## Finding the pressure at which AlN (wurtzite) reaches a target lattice parameter a

The lattice parameter a of AlN (wurtzite) depends on the pressure. Runs with PBEsol in VASP 6.6.1 are used to find where it comes to 3.0898 Å, within 0.0020 Å. Runs can only be done at 0, 2.5, 5 and 10 GPa. Nothing in between is available.

The search begins at 0 GPa, with a result of 3.1136 Å.
The value so far is too high. Since pressure usually shortens the lattice parameters, the next run moves to 2.5 GPa, which gives 3.1020 Å.
A straight line through the two latest runs crosses the target at about 5.1 GPa. The run at 5 GPa, nearest to this, gives 3.0910 Å.
That is close enough to the target of 3.0898 Å, so the search stops here after three runs.